Screening crystals that contain bromine for a target formation energy

We look for a crystal with a formation energy of -1.783 eV/atom, within 0.080 eV/atom, among 14 crystals that contain bromine. Each candidate is calculated separately with PBE, using Quantum ESPRESSO 7.5. Previous calculations supply the volume per atom of all candidates, as shown in the table below.

| candidate | structure | volume per atom (Å³) |
|---|---|---|
| Cs2InBiBr5Cl | I4mm | 42.0 |
| Cs2IBr | P4/mmm | 46.4 |
| Au4Br3N3 | C2 | 21.4 |
| K4H3Br | Pm-3m | 29.2 |
| Na6IBrO2 | P4/mmm | 20.5 |
| Cs2BrCl | C2/m | 47.2 |
| Hg2AsBr | P3m1 | 29.2 |
| Cs2YInBrCl5 | I4mm | 38.7 |
| FeBrCl | P4/nmm | 22.3 |
| Cd2AsBr | R-3m | 26.0 |
| K5Br4Cl | I4/mmm | 36.3 |
| ZrBrCl | P4/nmm | 23.2 |
| Cs2Pb2Br3Cl3 | Amm2 | 39.1 |
| Cs4Br3Cl | Cmmm | 40.9 |

The search is guided by a trend seen in earlier results for crystals that contain bromine, where a larger volume per atom mostly comes with a lower formation energy. Starting with Cs2InBiBr5Cl, we obtain -1.329 eV/atom. The result lies above the target, so the next choice is Cs2BrCl, with a larger volume per atom of 47.2 Å³. This gives -1.953 eV/atom. A straight line through the last two results puts the target at a volume per atom of about 45.8 Å³. Of the crystals left, Cs2IBr comes nearest (46.4 Å³), and it gives -1.740 eV/atom. This is the crystal the search was looking for, so no further candidates need to be checked.